**Finding the biaxial strain in the (0001) plane that gives LaGa2Pt3 (P6/mmm) a target volume per atom**

For LaGa2Pt3 (P6/mmm), we look for the biaxial strain in the (0001) plane at which the volume per atom comes to 19.03 Å³ within 0.04 Å³. All runs use r2SCAN and are done in VASP. Runs can be done at 0, +1, +2 and +3 %, but not at any setting in between or beyond.

Our starting point is 0 %, which gives 18.30 Å³. So far the value is too low. Since stretching a crystal usually gives it more volume, the next setting to try is +2 %, which gives 18.77 Å³. From a straight line through the two latest results, the target should be reached at about +3.1 %. Running at +3 %, the nearest option, gives 19.01 Å³. That is close enough to the target of 19.03 Å³, so the search ends after three runs.